Using PET-MAD-S 1.6 in UPET, we search for the share of As replaced by P at which the lattice parameter a of GaAlAs2 (Cm) equals 16.9486 Å to within 0.0300 Å. The calculations, however, can be carried out only at 0, 33.3, 66.7, 83.3 and 100 %, so any answer has to come from among these settings.

Our first run is made at 0 % and returns 17.4840 Å. The first run was made at one end of the range of settings, and its value came out too high. Only settings on one side of it are left to try, so we turn next to 66.7 %, which gives 17.0561 Å.

By a linear estimate from the last two runs, the target should lie at about 83 %. The run at 83.3 %, the nearest setting available, gives 16.9449 Å. This meets the target of 16.9486 Å within the tolerance, which brings the search to an end.